Calculations with PBE in VASP 6.6.1 are made one candidate at a time, to find which of 10 crystals of space group P-62m has an elastic constant C44 of 81.9 GPa, within 5.0 GPa. Each candidate's volume per atom has been calculated before, and the values are listed below.

| candidate | volume per atom (Å³) |
|---|---|
| Mg4PCl5 | 25.1 |
| TaP | 18.1 |
| Mg4PBr5 | 29.1 |
| Zn5TeC2 | 17.1 |
| TaN | 11.5 |
| PdPtSi | 14.7 |
| BaLiBi | 34.4 |
| Mg4PI5 | 35.8 |
| Sc3CuTe2S3 | 33.2 |
| Ta2WN3 | 11.4 |

A useful pattern holds for crystals of space group P-62m in earlier results: a larger volume per atom mostly comes with a lower elastic constant C44. The first candidate is TaN, and its elastic constant C44 comes out as 186.2 GPa. Since the value is above the target, Mg4PCl5 follows, its volume per atom of 25.1 Å³ being larger. It returns 17.5 GPa. A straight line through the last two results puts the target at a volume per atom of about 19.9 Å³. Of the candidates left, TaP comes nearest (18.1 Å³), and it gives 81.3 GPa. This crystal fits, and the search ends here.